Tuning the lattice parameter c of Au4Pb2SbP3 (Cm) by share of P replaced by As

This search aimed to find the share of P replaced by As that brings the lattice parameter c of Au4Pb2SbP3 (Cm) to 11.945 Å, within 0.040 Å. All runs used PET-MAD-S 1.6 in UPET. Calculations could be set up at 0, 33.3, 66.7 and 100 % and at no other settings.

At 66.7 %, the first calculation gave 12.051 Å.

Too high. With only one point the direction was unclear, so we ran a second calculation at 0 %, which gave 11.710 Å.

Drawing a straight line through the last two results put the target near 46 %. The closest setting we could use was 33.3 %. It gave 11.842 Å.

No setting met the target. 33.3 % and 66.7 % are neighbours among the available settings and their results bracket 11.945 Å, but neither was within the tolerance. The closest was 33.3 %, with 11.842 Å. A straight line between the two results reaches the target at about 50 %.